We look for a crystal among 12 crystals that contain copper whose Debye temperature is 161.05 K, within 10.00 K. The Debye temperature is calculated with MACE-MPA-0, using MACE 0.3.16, for one candidate after the other. We already have the mean atomic mass for all candidates, as listed below.

| candidate | structure | mean atomic mass (u) |
|---|---|---|
| InCuIr4O8 | F-43m | 76.80 |
| TiAlCu | Imma | 46.13 |
| InCuSO | Pmm2 | 56.61 |
| CdCuAgSiS4 | I-4 | 55.02 |
| MgZn4CuO6 | P3m1 | 37.11 |
| CuSiH2O4 | Pm | 19.71 |
| ZnCuSn2O6 | R3 | 46.23 |
| TiCuRuW | P4mm | 99.08 |
| CaCuO2 | P4/mmm | 33.91 |
| Cu2Ir | I4/mmm | 106.44 |
| ZnCdCu2O4 | P4/mmm | 46.11 |
| Cu4Hg2GePbSe2S6 | Cm | 80.34 |

Earlier results for crystals that contain copper show that those with a higher mean atomic mass mostly have a lower Debye temperature. We use this to guide the choice of the next candidate. The search starts with MgZn4CuO6, which gives 382.68 K. Since the result is above the target, we look for a higher mean atomic mass. InCuIr4O8, at 76.80 u, gives 160.52 K. Since this is close enough to 161.05 K, we have found the crystal and stop here after two runs.